## Picking from crystals that contain scandium the crystal closest to a target Debye temperature

Which of these 9 crystals that contain scandium has a Debye temperature of 585 K, within 10 K? We find out by calculating one candidate after another with SevenNet-0 in SevenNet.

Known volumes per atom of the candidates, from earlier calculations:

```
candidate,structure,volume per atom (Å³)
Sc3In2N5,I4/mmm,12.1
LaSc2TiO6,P-3m1,13.5
Y3ScGa2N6,C2/m,12.7
ScAl3Ga2N6,C2/m,9.2
Sc2GaSbTe5Se,Pm,32.0
Sc3Al2InN6,Cm,10.8
Sc3Zn2AlO8,R-3m,11.6
YScAl2In2N6,P3m1,11.6
ScGaO3,C2/m,12.2
```

Earlier results on crystals that contain scandium link the two properties. Where the volume per atom is larger, the Debye temperature is mostly lower, and this guides which candidate to try.

The first run, for Sc2GaSbTe5Se, gives 113 K. The value falls short. A smaller volume per atom should help, so LaSc2TiO6, at 13.5 Å³. It gives 402 K. Since that is too low, we pick a crystal with a smaller volume per atom, namely Sc3Al2InN6 at 10.8 Å³. It gives 708 K. A linear estimate puts the required volume per atom at about 11.9 Å³. Among the remaining crystals Sc3In2N5, at 12.1 Å³, is nearest. Its result is 593 K. This crystal meets the condition, and the search ends here.